I looked for the pressure at which the minimum direct gap of GaN (wurtzite) hits 2.156 eV (tolerance 0.020 eV), using LDA in CP2K. Runs are only available at 0, 4, 8 and 16 GPa.

At 8 GPa the result is 2.227 eV. Too high. With one point the direction is unclear, so a second run at 16 GPa gives 2.445 eV. The last two runs, joined by a straight line, put the target near 5.4 GPa. The closest available, 4 GPa, gives 2.105 eV. There is no setting that hits 2.156 eV. It falls between the results of the adjacent settings 4 GPa and 8 GPa, both outside the tolerance. Closest: 4 GPa, with 2.105 eV. By linear interpolation the target corresponds to about 5.7 GPa.